**ZrTi3Si3Ge (Pm): the biaxial strain in the (001) plane that gives a chosen strain normal to the plane**

At which biaxial strain in the (001) plane does the strain normal to the plane of ZrTi3Si3Ge (Pm) reach 1.15 %, within 0.20 %? Calculations with PBEsol in VASP 6.6.1 answer this. Calculations can be done at -2.4, -1.2, +1.2 and +2.4 % and at no other setting.

Starting at +2.4 %, the result is -2.01 %. It is known that a crystal that is stretched in a plane usually gets thinner across it. With the current value too low, the search continues at +1.2 %, which yields -1.03 %.

A linear estimate from the last two runs puts the target at about -1.5 %. The nearest available setting, -1.2 %, gives 1.11 %. This agrees with 1.15 % to within the tolerance, and the search is complete.